The aim here is to find the strain along [110] under uniaxial stress at which the mean nearest-neighbour distance of ZnTe (zinc blende) equals 2.6361 Å to within 0.0003 Å. The calculations use PBE+D3(BJ) as implemented in Quantum ESPRESSO 7.5. Calculations are available only at -1.5, 0, +1.5 and +3 %.

The search starts at 0 %, where the result is 2.6353 Å. So far the value is too low. It is known that stretching a crystal usually moves its atoms apart. The next run accordingly used +3 % and obtained 2.6386 Å.

Since the results at 0 % and +3 % bracket the target, +1.5 % is chosen next. The value there is 2.6370 Å. The neighbouring settings 0 % and +1.5 % give results on either side of 2.6361 Å, both outside the tolerance. No setting in the search satisfies it. The best available is 0 %, with 2.6353 Å, while a linear estimate puts the target at about +0.7 %.